This search asks at which thickness of a film with (10-10) faces ZnSe (wurtzite) reaches a band gap of 2.483 eV, within 0.050 eV. GPAW 26.7.0 with PBEsol supplies the values. A relaxation with r2SCAN precedes these calculations and supplies the structures. Only the settings 3.5, 6.9, 10.4 and 13.8 Å are available for a run, and the search stays within them.

Starting at 10.4 Å, we find 1.699 eV. Too low, and with only one run we cannot yet choose a direction. At 6.9 Å, the second run yields 1.895 eV. The last step goes the right way but not far enough, so we move on to 3.5 Å. It gives 2.506 eV. This meets the target of 2.483 eV within the tolerance, after three runs in total.